We require the pressure that brings the volume per atom of MgZnGeSnO6 (R3) to 10.43 Å³ (tolerance 0.02 Å³). Runs were made with LAMMPS at the rigid-ion Morse level. Only the settings 0, 2, 4 and 6 GPa are available for calculation.

The first run, at 0 GPa, gives 10.55 Å³. Because pressure lowers the volume per atom, a value that is too high points towards 4 GPa. That setting is run next and yields 10.31 Å³. A straight line through the last two runs suggests 2.0 GPa. The nearest setting that can be used is 2 GPa, giving 10.43 Å³. That lies within tolerance, and no further runs are needed.